Which of 15 crystals of space group P-43m has a lattice parameter a of 5.597 Å, within 0.050 Å? We calculate the lattice parameter a for one candidate at a time, with WC in Quantum ESPRESSO.

We already know the mean atomic mass for each candidate:

```
candidate   mean atomic mass (u)
Ga3InAs4                   77.96
Ga3InSb4                  101.38
AlIn3P4                    61.92
Na2Zn3Te4                  83.61
ZnHg3Te4                  147.19
MgHg3Te4                  142.06
Na2Cd3Te4                  99.29
Hg3PbTe4                  164.92
Ta3SiGe4                  107.68
SiGe4Sn3                   84.34
Na2Mg3Te4                  69.92
Ga3InP4                    55.99
Mg3ZnSe4                   56.77
Al3InP4                    39.96
NaLiZn3Te4                 81.83
```

The choice follows a trend from earlier results for crystals of space group P-43m: a higher mean atomic mass mostly comes with a larger lattice parameter a.

Candidate one is Ga3InSb4. The calculation gives 6.219 Å. Too high. Mg3ZnSe4 has a lower mean atomic mass, 56.77 u. Its result is 5.864 Å. Above the target. Next comes Al3InP4, with a lower mean atomic mass of 39.96 u. It gives 5.567 Å. So this crystal is the one we want. The search ends.